## A crystal with a specified minimum optical phonon frequency from among crystals with the Heusler structure

Calculations with UPET at the PET-OMAD-S level were carried out candidate by candidate to find which of 12 crystals with the Heusler structure has a minimum optical phonon frequency of 121.7 cm⁻¹ within 3.0 cm⁻¹. From earlier calculations, the volume per atom is available for all candidates. These values are listed below.

```
candidate,volume per atom (Å³)
MgInAg2,18.336
ScAlAu2,17.195
LuInPd2,18.143
LiAl2Pd,13.823
LiHfPd2,15.588
ZnPd2Bi,17.212
AgPd2Bi,17.616
KLi2Sb,22.459
MgCdAg2,17.817
TiAgPd2,15.300
NaSrHg2,27.429
VGaNi2,11.715
```

The choice among the candidates is guided by earlier results for crystals with the Heusler structure, in which a larger volume per atom mostly came with a lower minimum optical phonon frequency. The search starts with TiAgPd2, which yields a minimum optical phonon frequency of 131.9 cm⁻¹. The value lies above the target, and the next candidate, LiHfPd2, has a larger volume per atom of 15.588 Å³. It yields 122.3 cm⁻¹. As this value agrees with 121.7 cm⁻¹ within the tolerance, this is the crystal sought, and the search ends here.